The question here is at which strain along [001] under uniaxial stress the volume per atom of Ga5In3Sb8 (Pm) reaches 32.437 Å³, within 0.010 Å³. We answer it with PBE calculations in the unnamed plane-wave code. The choice is limited to -0.5, 0, +0.5 and +1 %. Runs at other settings are not possible.

We start at +1 % and obtain 32.627 Å³.

The result so far is too high, and stretching a crystal usually gives it more volume. On that basis the search continues with 0 %, which returns 32.440 Å³.

This meets the target of 32.437 Å³ within the tolerance, so no further runs are needed.